Which of 16 crystals that contain zinc has a Debye temperature of 282.4 K, to within 20.0 K? We calculate the Debye temperature for one candidate at a time, using SevenNet-l3i5+D3(BJ) in SevenNet.

From earlier calculations we already know the mean nearest-neighbour distance of each candidate:

```
candidate,structure,mean nearest-neighbour distance (Å)
Mg3ZnCd2Se3S3,P31m,2.45
ZnPbP2,I-42d,2.45
ZnCdGe2O6,R3,1.94
Zn8TeSeS6,Cm,2.36
MgZn3Se4,Cm,2.47
MgZn3F8,Immm,2.02
Zn3Cd2Te5,R3m,2.69
HfZn2PbO6,R3,2.03
ZnCdSe2,P-4m2,2.51
ZnCdC2O6,R32,1.48
MgZn2Cd3Te6,P3m1,2.74
ScZnInO4,R3m,2.04
MgZnSi2O6,Pmc2_1,1.84
MgZnF4,I4_1md,2.01
ZnHgSeS,R3m,2.45
Zn3CdHg2Se6,Cm,2.52
```

We can use earlier results for crystals that contain zinc here: those with a larger mean nearest-neighbour distance mostly have a lower Debye temperature, so this guides the choice. We start with ScZnInO4, whose Debye temperature comes out as 435.3 K. The result is above the target, so the next candidate should have a larger mean nearest-neighbour distance. We choose Zn8TeSeS6, with 2.36 Å, and get 277.6 K. This lies within the tolerance, so we have found our crystal after two runs.